**Looking through films with (010) faces that contain silicon for a given work function**

Among 10 films with (010) faces that contain silicon, I searched for one with a work function of 3.586 eV, to within 0.050 eV, calculating candidates one by one with PBE in VASP 6.6.1.

I list the mean nearest-neighbour distance of each candidate here, as known from earlier calculations.

| candidate | crystal structure | film | mean nearest-neighbour distance (Å) |
|---|---|---|---|
| ZrSiGe(010) | Fdd2 | 9.1 Å | 2.61 |
| HfTiSi4(010) | Amm2 | 3.6 Å | 2.43 |
| CoPdSi2(010) | P2_1/m | 8.2 Å | 2.27 |
| WMoSi4(010) | P2_1/m | 4.6 Å | 2.54 |
| Pt2SiGe(010) | P2_1/m | 5.5 Å | 2.43 |
| TiNiSi(010) | Pnma | 3.7 Å | 2.35 |
| ZrTiSi4(010) | Amm2 | 5.4 Å | 2.52 |
| VCoSi(010) | Pnma | 7.1 Å | 2.30 |
| NiPdSiGe(010) | – | 12 Å, Ge at the surface | 2.38 |
| Ni2SiGe(010) | P2_1/m | 5.1 Å | 2.28 |

Among films with (010) faces that contain silicon, a larger mean nearest-neighbour distance has mostly gone with a smaller work function in earlier results, so I let that guide which candidate to try.

1. Starting with CoPdSi2(010), I obtain a work function of 4.604 eV.
2. To bring the value down I go to a larger mean nearest-neighbour distance: ZrSiGe(010) at 2.61 Å gives 3.483 eV.
3. Drawing a straight line through the two most recent results, the target corresponds to a mean nearest-neighbour distance of roughly 2.58 Å. Of the candidates left, WMoSi4(010) (2.54 Å) is nearest, and its result is 4.413 eV.

This entry ends the search. Judging by the computed values and the rule I followed, the target crystal would need a mean nearest-neighbour distance from 2.54 Å to 2.61 Å. I could not find an untried candidate within those bounds. Of all results, ZrSiGe(010)'s 3.483 eV was the closest.